Finding the biaxial strain in the (11-20) plane that gives Mg3SeS2 (P-3m1) a desired mean nearest-neighbour distance

The question here is at which biaxial strain in the (11-20) plane the mean nearest-neighbour distance of Mg3SeS2 (P-3m1) reaches 2.605 Å, within 0.002 Å. Calculations with LDA in VASP are used to answer it. Calculations are available only at the following settings: -2, -1, 0, +1 and +2 %.

At 0 %, the first run gives 2.599 Å. With the result too low, we can rely on a simple physical fact: stretching a crystal usually moves its atoms apart. The setting that this suggests next is +2 %, and it gives 2.611 Å. Drawing a straight line through the two most recent results, the target lies at roughly +1.0 %. At the nearest setting, +1 %, the result is 2.605 Å. The result lies within the tolerance of the target value, so no further runs are needed.